Calculations with PBEsol, performed in VASP 6.6.1, are used to find the biaxial strain in the (100) plane at which FeCo2Ni (P4/mmm) has a density of 9.10 g/cm³, allowing a deviation of 0.01 g/cm³. Calculations are available only at the settings -1, -0.5, 0, +0.5 and +1 %.

Starting at 0 %, the calculation produces 9.13 g/cm³. The value so far is too high. Since stretching a crystal usually lowers its density, the next run used +0.5 %, which gave 9.10 g/cm³. This is close enough to the target of 9.10 g/cm³, and the search stops.